I looked for a volume per atom of 21.57 Å³, within 0.70 Å³, among 12 crystals that contain calcium. Each candidate was calculated in turn, using PBEsol in VASP.

Here are the candidates with their known mean atomic masses:

| candidate | structure | mean atomic mass (u) |
|---|---|---|
| CaBe | P4/mmm | 24.55 |
| CaAuSi | P-6m2 | 88.38 |
| CaPbCl6 | Fm-3m | 57.50 |
| CaI | WC type | 83.49 |
| CaSe | NiAs type | 59.52 |
| KCaCl3 | cubic perovskite | 37.11 |
| CaO | zinc blende | 28.04 |
| CaSe | Cmcm | 59.52 |
| CaBe | CsCl type | 24.55 |
| CaSe | zinc blende | 59.52 |
| CaSiI6 | Fm-3m | 103.70 |
| CaO | P6_3/mmc | 28.04 |

Earlier results help here. For crystals that contain calcium, those with a higher mean atomic mass mostly show a larger volume per atom. So the mean atomic mass guides the search.

First up was KCaCl3. The result was 30.04 Å³.

The value was too high, so the next candidate needed a lower mean atomic mass. CaBe (P4/mmm) has 24.55 u. Its result was 21.09 Å³.

This one fits, so I stopped here.